The task is to find a biaxial strain in the (001) plane for Ni2Pt2Si3Ge (Pm). At that biaxial strain in the (001) plane, the strain normal to the plane should be 2.10 %, within 0.20 %. Calculations with SevenNet-0 in SevenNet answer this. The settings at which a calculation may be performed are restricted to -1.6, -0.8, +0.8 and +1.6 %.

Start at +1.6 %. The result is −1.97 %. So far the result was too low. It is known that a crystal that is stretched in a plane usually gets thinner across it. That pointed to −0.8 % as the next setting. The run gave 1.06 %. A linear estimate from the last two runs points to about −1.62 %. The run at −1.6 % is the nearest possible. Its value is 2.15 %. At −1.6 % the value is 2.15 %. That is within the tolerance. The search is done after three runs.

Below is a summary of all runs. They follow the order in which they were carried out.

| strain (%) | normal strain (%) |
|---|---|
| 1.6 | −1.97 |
| −0.8 | 1.06 |
| −1.6 | 2.15 |